## Picking one of the crystals of space group Pm-3m by its effective electron mass

We search 13 crystals of space group Pm-3m for an effective electron mass of 0.570 mₑ, allowing 0.010 mₑ either way. One candidate at a time, the effective electron mass is calculated with PBEsol in VASP. Earlier calculations provide the band gap of every candidate, as listed here.

```
candidate,band gap (eV)
RbNa3F4,4.68
Na3AuO,0.99
Sr3CaO4,3.17
Na4Br3F,4.20
K3SF,2.44
Ba3SrF8,6.52
Ba3GeO4,1.45
Ca4SO3,2.75
Na3LiBr4,4.19
Rb3AgBr4,1.41
Ba3PbTe4,1.13
Cs3KI4,3.75
Na8Se3O,1.59
```

For crystals of space group Pm-3m, earlier results point to a simple trend: the band gap and the effective electron mass tend to rise together, so a larger band gap mostly means a larger effective electron mass. That trend guides our choice.

The first candidate is Ba3PbTe4, and its effective electron mass comes out at 0.162 mₑ.

The value lies below the target, so we turn to Ba3SrF8, whose band gap of 6.52 eV is larger. It comes out at 0.628 mₑ.

That is too high, so next we take a crystal with a smaller band gap: RbNa3F4, whose band gap is 4.68 eV. It gives 0.546 mₑ.

Here the search stops. If we follow the rule that guided it and take the results so far into account, the wanted crystal should have a band gap no lower than 4.68 eV and no higher than 6.52 eV. No untried candidate lies in that interval. Our closest result was for RbNa3F4, which gave 0.546 mₑ.